# Screening of crystals of space group I-42m for formation energy

This memo describes a search among 8 crystals of space group I-42m for one with a formation energy of −1.7570 eV/atom, within 0.0900 eV/atom. Candidates are calculated one by one with TPSS in VASP. The table below lists the mean nearest-neighbour distance of each candidate, as known from earlier calculations.

```
candidate,mean nearest-neighbour distance (Å)
CaZn3O4,2.02
GaIn3Se4,2.70
CaTi2PbO6,2.08
Mg2AlAgSe4,2.49
MgZn3O4,1.98
SrCaTi2O6,2.08
Al2GaInSb4,2.70
Zn3CdO4,2.02
```

Earlier results for crystals of space group I-42m show that those with a larger mean nearest-neighbour distance mostly have a higher formation energy. This guides the choice of the next candidate.

Starting with Zn3CdO4, the calculation yields a formation energy of −1.3024 eV/atom. The result lies above the target, so MgZn3O4 is taken next because of its smaller mean nearest-neighbour distance of 1.98 Å. It gives −1.7463 eV/atom. This is the crystal in question, and no further candidates are examined.